## Tuning the minimum direct gap of MoS2 (R3m) by number of layers

Using PySCF with PBEsol, we searched for the number of layers that brought the minimum direct gap of MoS2 (R3m) to 1.64 eV, within a tolerance of 0.01 eV. Structural relaxation had been performed beforehand with rVV10. Only the settings 1, 2, 3 and 4 layers were available for the calculations.

The search began at 4 layers, which gave 1.45 eV. Since the opening run at an outermost setting fell short of the target, the search continued on the one remaining side, with 3 layers, which yielded 1.51 eV. Continuing in the same direction beyond the last setting, a run at 2 layers gave 1.58 eV. The previous step moved toward the target without reaching it. A run further along, at 1 layer, yielded 1.64 eV. This met the target of 1.64 eV within the tolerance, completing the search after four runs.